Which of 13 crystals that contain lithium has a longitudinal speed of sound of 3.815 km/s, within 0.100 km/s? I calculate the longitudinal speed of sound candidate by candidate with PET-OMAD-S in UPET.

The table lists the known mean atomic mass of each candidate.

| candidate | structure | mean atomic mass (u) |
|---|---|---|
| LiBiSe2 | R-3m | 93.47 |
| Na2LiSb | P6_3mc | 43.67 |
| Li2AlAg | F-43m | 37.18 |
| LiPd2Si | Heusler | 61.97 |
| Li2AlBS4 | I-4 | 22.49 |
| Li4H3Cl | Pm-3m | 8.28 |
| LiAg2 | CdI2 type | 74.23 |
| LiAl3Ag2Te6 | P31m | 89.10 |
| LiLaAg2 | P4/mmm | 90.40 |
| Li2NbF6 | P-31m | 24.53 |
| LiIn3As2Se2 | P-4m2 | 82.40 |
| Na5Li3Te4 | P-43m | 53.85 |
| Li2TaVSe6 | R3 | 71.96 |

Among crystals that contain lithium, a higher mean atomic mass has mostly gone with a lower longitudinal speed of sound in earlier results. I let this guide my choice.

My first calculation is for Li2AlBS4. It gives 6.369 km/s. The value is above the target. I move to LiAg2, whose mean atomic mass is higher (74.23 u), and obtain 3.750 km/s. This crystal is the one I was looking for, so the search ends here.